# Search among films with (100) faces for a target ionisation energy

Target: an ionisation energy of 7.243 eV, within 0.100 eV. Candidates: 12 films with (100) faces. Method: LDA in SIESTA, one candidate per run. Structural relaxation was done in advance, with PBE.

From earlier calculations, the band gap is known for each candidate. The values are:

| candidate | crystal structure | film | band gap (eV) |
|---|---|---|---|
| YClO(100) | P4/nmm | 3.9 Å | 5.0 |
| SiGe2Sn(100) | C2/m | 6.8 Å, H-capped | 0.2 |
| ZrO2(100) | Pca2_1 | 10.6 Å | 3.6 |
| AlInO3(100) | C2/m | 19.2 Å | 2.2 |
| Al3Ga2Sb4As(100) | Imm2 | 4.3 Å | 0.8 |
| YZnAsO(100) | P4/nmm | 4.0 Å | 1.2 |
| MgCd3HgTe5(100) | Imm2 | 4.7 Å | 1.9 |
| CdSiO3(100) | C2/m | 6.7 Å | 2.2 |
| Si2Sn(100) | I-4m2 | 6.2 Å, H-capped | 0.9 |
| HfWO4(100) | Pmn2_1 | 6.1 Å | 0.2 |
| AlGaO3(100) | C2/m | 17.7 Å | 2.9 |
| Li3PSe2S2(100) | P-42_1m | 15.4 Å | 1.9 |

For films with (100) faces, earlier results link a larger band gap to a higher ionisation energy in most cases. Candidates are chosen with this in mind. The search starts with HfWO4(100), which gives 3.877 eV. Below target, so the next candidate is ZrO2(100), with a larger band gap of 3.6 eV. It gives 7.280 eV. The crystal meets the criterion, so no further candidate is needed. Total: two runs.